SiGe3O8 (Cmmm): the biaxial strain in the (100) plane needed for a target minimum direct gap

Target: a minimum direct gap of 1.50 eV, within 0.02 eV, for SiGe3O8 (Cmmm). Setting varied: biaxial strain in the (100) plane. Method: PBE in VASP. The accessible settings are limited to 0, +0.5, +1 and +1.5 %.

A first calculation at 0 % returns 1.87 eV.

The opening run, at an extreme setting, gave too high a value. That leaves settings on a single side. Next is +0.5 %, with a result of 1.75 eV.

By a linear estimate the target lies at about +1.54 %. The run at +1.5 %, the nearest setting, gives 1.50 eV.

That result meets the target of 1.50 eV within the tolerance. The search stops after three runs.